**Pressure as a control on the mean nearest-neighbour distance of Al2AsP (R3m)**

The study seeks the pressure at which Al2AsP (R3m) has a mean nearest-neighbour distance of 2.34 Å, within 0.01 Å. We run PBE in the unnamed plane-wave code to find it. Runs are available at 0, 2, 4 and 8 GPa and at no other setting.

The search begins at 0 GPa, which gives 2.41 Å. With the value too high, the study turns to the side that the physics favours, because pressure usually brings the atoms closer together. It runs 2 GPa and obtains 2.39 Å. A straight line through the last two runs reaches the target at about 7.0 GPa. The nearest available setting, 8 GPa, gives 2.34 Å. This falls inside the tolerance, and no further run is needed.